Finding the pressure that gives NaS (P6_3/mmc) a target lattice parameter c

For NaS (P6_3/mmc), the pressure is varied until the lattice parameter c reaches 10.0055 Å within 0.0400 Å. Each run is a PBE calculation in Quantum ESPRESSO 7.5. At present, the runs are limited to 0, 2, 4 and 6 GPa.

A first calculation at 0 GPa yields 10.3097 Å. The value so far is too high. Since pressure usually shortens the lattice parameters, the next run uses 2 GPa, which gives 9.9947 Å. Since this lies within the tolerance of the target, no further runs are needed. Interpolated between the runs, 1.93 GPa is roughly where exactly 10.0055 Å would be reached.